## Finding the biaxial strain in the (001) plane that gives Sr3Mo2O7 (I4/mmm) a target in-plane stress

I wanted to find the biaxial strain in the (001) plane at which Sr3Mo2O7 (I4/mmm) has an in-plane stress of 5.194 GPa, give or take 0.500 GPa, and used RPBE in SIESTA to get there. For this I'm restricted to runs at -2, -1, +1 and +2 %.

At -1 % the first calculation gives -2.792 GPa. The current value is too low. I went to +2 % because more stretching needs more tensile stress, and that run returned 4.907 GPa. That falls inside the tolerance, and the search took two runs in total.